Among 10 crystals of four elements, the aim is to find one with an effective electron mass of 0.39 mₑ, within 0.02 mₑ, calculating one candidate at a time with PBE in GPAW 26.7.0. Prior to the calculations reported here, each structure was relaxed with PBEsol.

From earlier calculations, the band gap is available for every candidate. These values appear in the table that follows.

```json
[
  {"candidate": "Y2HfGeO7", "structure": "Cm", "band gap (eV)": 4.43},
  {"candidate": "Mg2ZrHfO6", "structure": "P4/mmm", "band gap (eV)": 0.79},
  {"candidate": "Y2GaBN4", "structure": "P3m1", "band gap (eV)": 0.63},
  {"candidate": "ZnCd3Se2S2", "structure": "Cmm2", "band gap (eV)": 0.97},
  {"candidate": "Zn5HgTe4Se2", "structure": "P3m1", "band gap (eV)": 0.42},
  {"candidate": "ZnCd3Sn2O8", "structure": "Pm", "band gap (eV)": 0.57},
  {"candidate": "Ba3MgSn4O12", "structure": "Pmm2", "band gap (eV)": 1.32},
  {"candidate": "RbLiTa2O6", "structure": "Pmm2", "band gap (eV)": 2.19},
  {"candidate": "Si3Ge2PbN8", "structure": "Pm", "band gap (eV)": 1.45},
  {"candidate": "Ga4InAs4P", "structure": "I-4", "band gap (eV)": 0.60}
]
```

The choice of the next candidate draws on earlier results for crystals of four elements: there, a larger band gap mostly accompanies a larger effective electron mass.

1. A first calculation for Y2GaBN4 yields 0.16 mₑ.
2. Next comes Si3Ge2PbN8, chosen for its larger band gap of 1.45 eV because the last result was too low, and it yields 0.45 mₑ.
3. Drawing a straight line through the last two results places the target near a band gap of 1.28 eV. The closest remaining candidate is Ba3MgSn4O12, with 1.32 eV, which yields 0.29 mₑ.

Taken together, the three runs narrow the expected band gap of the wanted crystal to the range between 1.32 eV and 1.45 eV, with 0.39 mₑ as the aim. None of the candidates not yet tried lies in that range, so the search stops here. The closest value obtained was 0.45 mₑ, for Si3Ge2PbN8.